A target volume per atom for GaAlSb2 (P-4m2): search over the pressure

The task is set for GaAlSb2 (P-4m2). At which pressure does its volume per atom come to 27.00 Å³, within 0.10 Å³? Calculations with PBEsol in CP2K 2026.2 are used to answer this. Available settings: 0, 2, 4 and 6 GPa. No other settings can be run.

First, 0 GPa is tried. It gives 29.68 Å³. 2 GPa is chosen next. The reason is that the current value is too high and pressure lowers the volume per atom. The run at 2 GPa gives 28.63 Å³.

A straight line through the last two results points to about 5.1 GPa. The closest available setting, 6 GPa, gives 26.99 Å³. With this, the tolerance is met after three runs. No further runs are made.